Calculations with PBEsol in VASP were used to establish at which shear strain between [110] and [001] the mean nearest-neighbour distance of GaInN2 (P-4m2) comes to 2.0074 Å, with a tolerance of 0.0005 Å. No settings other than 0, +1.8, +3.6 and +5.4 % are accessible in the calculations.

The first run, at +1.8 %, gave 2.0108 Å.

Being above the target, this value calls for a second run to show which way to go. At +3.6 %, 2.0077 Å was obtained. The required value of 2.0074 Å is reproduced within the tolerance. No further settings were tried.